A target density of states near the Fermi level among films with (10-10) faces that contain palladium

We now seek, among 10 films with (10-10) faces that contain palladium, a crystal with a density of states near the Fermi level of 2.0 states/eV per atom, allowing 0.1 states/eV per atom. The density of states near the Fermi level is obtained with r2SCAN in the unnamed plane-wave code for one candidate after another.

Previous calculations provide the mean nearest-neighbour distance for all candidates. They are shown in the table that follows.

```
candidate         crystal structure                     film  mean nearest-neighbour distance (Å)
Pd2Te3(10-10)                   R-3                    8.1 Å                               2.6205
TiPdGe(10-10)                 P-62m                   18.9 Å                               2.5496
AuPd2Te6(10-10)               P-31m                   12.3 Å                               2.6472
CuPd(10-10)                       –   9 Å, Cu at the surface                               2.5315
Pd3Te4Se2(10-10)                  –  11 Å, Se at the surface                               2.6295
Co2PdSi6(10-10)               P-3m1                   13.1 Å                               2.2813
CoPdO2(10-10)                  R-3m                    6.6 Å                               1.8633
Pd(10-10)                       hcp                   19.2 Å                               2.7068
Pd3Te4S2(10-10)                   –   11 Å, S at the surface                               2.5579
Ag2Pd7(10-10)                 P-31m                    8.3 Å                               2.6979
```

For films with (10-10) faces that contain palladium, previous results indicate that the mean nearest-neighbour distance and the density of states near the Fermi level tend to rise together, those with a larger mean nearest-neighbour distance mostly having a higher density of states near the Fermi level. We use this to pick candidates.

The first candidate is Co2PdSi6(10-10), whose density of states near the Fermi level comes out as 0.3 states/eV per atom. Too low. Following the rule of thumb, we choose Ag2Pd7(10-10), whose mean nearest-neighbour distance of 2.6979 Å is larger, and find 1.4 states/eV per atom. The value falls short, so we pick Pd(10-10), whose mean nearest-neighbour distance is larger at 2.7068 Å. It yields 2.0 states/eV per atom. This crystal is therefore the one we were looking for.